### Choice of the strain along [0001] under uniaxial stress for a wanted density in Si5Ge6Pb (P3m1)

The strain along [0001] under uniaxial stress is sought at which the density of Si5Ge6Pb (P3m1) reaches 4.79 g/cm³, within 0.01 g/cm³. This is answered by calculations with r2SCAN in GPAW. Available settings: -1.5, 0, +1.5 and +3 %. No other settings can be run.

First, +3 % is tried. It gives 4.65 g/cm³. The present value is too low. The side to search is set by a known relation: stretching a crystal usually lowers its density. Accordingly 0 % is used. It yields 4.74 g/cm³.

The target is placed at about −1.7 % by a straight line through the last two runs. The run at −1.5 %, the nearest setting, gives 4.79 g/cm³. This is within the tolerance, and the search ends.